## Finding the strain along [0001] under uniaxial stress that gives Ta3Nb2VN6 (P-6) a wanted volume per atom

We want the volume per atom of Ta3Nb2VN6 (P-6) to be 10.925 Å³, within 0.007 Å³, and vary the strain along [0001] under uniaxial stress to get there. The calculations use PBEsol in SIESTA. Only the following settings can be run: -1, -0.5, 0, +0.5 and +1 %.

Run 1 is at +0.5 %. It gives 10.993 Å³.

The value so far is too high. Since stretching a crystal usually gives it more volume, the next setting should lie on the side that corrects this, so the next run uses -0.5 %. It gives 10.928 Å³. With this, the target 10.925 Å³ is met within the tolerance. The search is complete.